Calculations with PBE in VASP were performed for one candidate at a time, in order to identify among 10 crystals of space group P-6 one whose mean nearest-neighbour distance is 2.4332 Å, within 0.0200 Å.

Known values of mean atomic mass for the candidates are given in the table.

| candidate | mean atomic mass (u) |
|---|---|
| Pd6Si2Ge | 85.26 |
| HfWO2 | 98.58 |
| Pt6Si2Ge | 144.36 |
| ZrCrO2 | 43.80 |
| Ca2Hg2CS | 87.57 |
| Ni6Si2Ge | 53.44 |
| BaZnBO3F | 40.07 |
| Ta2Nb2WMoN6 | 75.96 |
| Ir6Si2Ge | 142.46 |
| Mn3Co3As2P | 58.05 |

Earlier results for crystals of space group P-6 show that those with a higher mean atomic mass mostly have a larger mean nearest-neighbour distance. This relation was used to guide the choice of candidates.

For BaZnBO3F, the first candidate, the calculation gave 1.7934 Å.

A crystal with a higher mean atomic mass was needed after this low value, and Ir6Si2Ge, at 142.46 u, was calculated, giving 2.4267 Å.

With this, the sought crystal was found after two runs in total.